The task is to find the share of P replaced by N at which ZrP (rock salt) has a longitudinal speed of sound of 7.28 km/s, to within 0.08 km/s. Calculations with PET-OMAD-S, run in UPET 0.3.1, are used for this. For this question, the available settings are 0, 25, 75 and 100 % only.

The first run, at 0 %, gives 6.20 km/s. An extreme setting was used first, and the value it produced is below the target. Because no setting lies further out, the search proceeds inward to 75 %, which gives 7.13 km/s.

Continuing in the same direction, the next run is at 100 %, giving 7.51 km/s. Results for the neighbouring settings 75 % and 100 % enclose the target of 7.28 km/s, but no available setting lies within the tolerance. The best result is that of 75 %: 7.13 km/s. A linear estimate places the target at about 85 %.

All runs described above are collected in the following table in the order of execution.

| share replaced (%) | longitudinal speed of sound (km/s) |
|---|---|
| 0 | 6.20 |
| 75 | 7.13 |
| 100 | 7.51 |